A crystal with a shear modulus of 34.9 GPa, within 1.0 GPa, is sought among 12 crystals that contain phosphorus. One candidate at a time is calculated with PET-OMat-S in UPET.

Previous calculations give the formation energy of all candidates. They are shown in the following table.

| candidate | structure | formation energy (eV/atom) |
|---|---|---|
| In3AsP2 | Cc | -0.2291 |
| Ca3Ag3AsP2 | P-62c | -0.7640 |
| Al2In3AsP4 | R3m | -0.3489 |
| Al4AsP3 | Amm2 | -0.5874 |
| In6SbAsP2N2 | P3m1 | 0.0775 |
| In4Sb2PN | R3m | 0.1280 |
| FeMoBiP | Pm | 0.0550 |
| AlGa3Sb2P2 | Cm | -0.2350 |
| FeMoPbP | Pm | 0.0636 |
| AlGa4P3N2 | R3m | -0.3387 |
| Al3GaB2AsP5 | Cm | -0.3129 |
| Cr3P | I-42m | -0.3342 |

Among crystals that contain phosphorus, a higher formation energy mostly goes with a lower shear modulus. This is known from earlier results. We use it to choose the next candidate. The search starts with Ca3Ag3AsP2, which gives 37.9 GPa. Too high a result calls for a higher formation energy. The candidate Al4AsP3, at -0.5874 eV/atom, gives 44.7 GPa. Against expectation, the result for Al4AsP3 is further from the target. The formation energy gives only a rough guide. Since the value is too high, Al2In3AsP4 is taken next for its higher formation energy of -0.3489 eV/atom. The result is 34.2 GPa. The result agrees with the target of 34.9 GPa within the tolerance. This crystal is the one looked for.